Task: find which of 12 crystals that contain cadmium has an effective electron mass of 0.555 mₑ, within 0.010 mₑ. The effective electron mass is calculated for one candidate at a time with PBEsol in VASP. Earlier calculations give the following values of minimum direct gap for the candidates.

| candidate | minimum direct gap (eV) |
|---|---|
| MgZnCd2Te4 (Pm) | 1.0 |
| Cd10Se9S (Cm) | 0.5 |
| Zn3BeCd3Se7 (R3m) | 0.8 |
| Cd2PbSe3 (I-4m2) | 0.9 |
| Mg5Cd3S8 (Cmm2) | 2.2 |
| Al3GaCd2S8 (C2) | 2.6 |
| Mg4CdS5 (P3m1) | 2.1 |
| MgCdB4H16 (Cmm2) | 4.4 |
| Li2CdSiO4 (C2/m) | 2.7 |
| MgZn2CdSe4 (P3m1) | 0.9 |
| Be3Cd4Te6Se (Cm) | 1.2 |
| Cd2As3I (C2/c) | 1.1 |

For crystals that contain cadmium, earlier results link a larger minimum direct gap to a mostly larger effective electron mass. The next candidate is chosen on that basis.

The search begins with Li2CdSiO4, for which the result is 0.437 mₑ. Since the result is below target, MgCdB4H16 is chosen for its larger minimum direct gap of 4.4 eV. It gives 0.554 mₑ. That matches the target of 0.555 mₑ, so this crystal is the one sought. The search is complete after two runs.